Films with (010) faces: selection by electron affinity

The search covers 12 films with (010) faces, with the goal of an electron affinity of 2.151 eV to within 0.100 eV. Candidates are calculated one by one with PBE as implemented in CP2K. Before these calculations, the structures had been relaxed with PBEsol. The following table summarizes the band gap of the candidates, as obtained in earlier calculations.

```
candidate          crystal structure    film  band gap (eV)
LaSbO4(010)                     Pbcn  12.9 Å            2.6
AlInCu2O4(010)                  C2/m   7.6 Å            0.2
ScGe2SbTe5(010)                   Cm   5.9 Å            1.0
ZrO2(010)                     P2_1/c   5.2 Å            2.3
HfO2(010)                     P2_1/c   7.8 Å            2.0
Ge4Sn2Te3Se3(010)                 Cm  18.8 Å            0.3
KLaC2O6(010)                    C2/m  10.1 Å            3.9
TiO2(010)                     P2_1/c   9.7 Å            1.9
Sc3In2N5(010)                   Immm   4.6 Å            1.2
Si2Ge3C(010)                      Cm   3.6 Å            0.8
Ag2GeS3(010)                  Cmc2_1  10.4 Å            1.0
Sc2TiSiO7(010)                    Cm  13.0 Å            3.8
```

For films with (010) faces, earlier results show a general trend: where the band gap is larger, the electron affinity is mostly smaller. This trend guides the choice. The first calculation is made for LaSbO4(010) and yields 2.476 eV. Since the result is above the target, a crystal with a larger band gap is chosen next. This is Sc2TiSiO7(010), whose band gap is 3.8 eV, and its result is 2.429 eV. Because the last result is too high, the search moves to a crystal with a larger band gap, namely KLaC2O6(010) (3.9 eV). The result is 2.246 eV. This is close enough to the target of 2.151 eV, and the search among the crystals ends here.